# Matching a wanted formation energy within a set of crystals that contain zinc

Calculations with MACE-MPA-0 in MACE were made one candidate at a time to find which of 14 crystals that contain zinc had a formation energy of −1.689 eV/atom, with a tolerance of 0.060 eV/atom. Previous calculations supplied the volume per atom of all candidates, which are set out in the following table.

```
candidate      structure  volume per atom (Å³)
Zn4SnS5             R-3m                 18.00
Zn3AgSbO6           R-3c                 12.98
ZnHg3Se4              Cm                 29.02
ZnGeO3              C2/c                 12.46
MgZn2HgO4           Ima2                 14.39
LiZnN       half-Heusler                  9.84
Zn5Te2SeS2           R3m                 24.71
InGaZnO4            Imma                 12.01
Zn3PbS4             P3m1                 23.25
Cs2Zn3SeN2        P6/mmm                 29.88
ZrZn4As2P2        P4/mmm                 20.25
MgZnCd2S4           Amm2                 25.21
ZnAg2SiSe4           I-4                 24.93
MgZnO2              C2/m                  9.91
```

Earlier results for crystals that contain zinc had shown that those with a larger volume per atom mostly had a higher formation energy, and this guided the choice. The first candidate was MgZn2HgO4, whose formation energy came out at −1.509 eV/atom. Too high a value led to ZnGeO3, whose volume per atom of 12.46 Å³ was smaller. The calculation gave −1.711 eV/atom. With this, the crystal in question had been found, and the search concluded.